## Finding the biaxial strain in the (0001) plane that gives SiO2 (P3_121) a chosen effective electron mass

Which biaxial strain in the (0001) plane gives SiO2 (P3_121) an effective electron mass of 0.651 mₑ, within 0.006 mₑ? To find out, we calculate the effective electron mass with PW91 in SIESTA 5.4.2 at several settings. The choice is restricted to -2.4, -1.2, 0, +1.2 and +2.4 %, since these are the only settings at which a run can be made.

We begin at -2.4 % and obtain 0.620 mₑ.

An extreme setting was used first, and it produced a value below what we want. The search can only go one way from there. The next run, with -1.2 %, gives 0.635 mₑ.

Drawing a straight line through the last two results, we expect the target at roughly +0.1 %. We run at 0 %, the closest available setting, and obtain 0.649 mₑ.

This meets the tolerance, and no further runs are needed.